ZrNbN2 (P4/mmm): the biaxial strain in the (110) plane required for a prescribed density

Calculations at the SevenNet-l3i5 level in SevenNet 0.13.0 were used to locate the biaxial strain in the (110) plane at which ZrNbN2 (P4/mmm) attains a density of 7.840 g/cm³, to within 0.020 g/cm³. Runs can be carried out only at -3.6, -2.4, -1.2 and 0 %, with no intermediate settings.

At 0 %, the initial run returns 7.582 g/cm³.

It is known that stretching a crystal usually lowers its density. As the value reached so far is too low, the search moves to the side this points to, where −2.4 % gives 7.833 g/cm³.

With this result inside the tolerance, the search stops, having taken two runs in total.